To find the crystal among 12 crystals of four elements whose effective hole mass is 1.39 mₑ, within 0.10 mₑ, the candidates were calculated one by one with SIESTA at the vdW-DF-cx level. The geometries were not relaxed as part of these calculations, but had been relaxed beforehand with r2SCAN.

The following table summarises the band gap of each candidate as known from earlier calculations.

```
candidate	structure	band gap (eV)
Mg2Cd2HgSe5	C2	1.137
SrGeH2O4	I-42d	4.316
La3Ti2N3O4	I-4m2	1.027
YGe3H3O6	R3m	2.110
AlAu2BiO4	P-3m1	0.453
CaGeH2O4	I-42d	4.385
GePbH2O4	I-42d	3.896
LuGe3H3O6	R3m	2.091
Sc3Al2InN6	Cm	1.226
Ga3BP2N2	P-4m2	0.353
CsInMoS4	F-43m	1.021
LaYSc2O6	P4/mmm	2.578
```

Among crystals of four elements, previous results suggest that when the band gap is larger, the effective hole mass is mostly larger too, so this relation was used to select candidates.

The first candidate is SrGeH2O4, whose effective hole mass comes out as 2.77 mₑ.

This is too high, so the next candidate should have a smaller band gap: LaYSc2O6, with a band gap of 2.578 eV, which gives 0.72 mₑ.

The value is below the target, so the search moves to a candidate with a larger band gap. This is GePbH2O4, whose band gap is 3.896 eV, and it gives 1.97 mₑ.

Over three runs, no crystal with the desired properties turned up. According to the guiding rule and the values computed along the way, the band gap of the wanted crystal ought to lie between 2.578 eV and 3.896 eV, but none of the remaining candidates does. The nearest value we reached was GePbH2O4's, at 1.97 mₑ.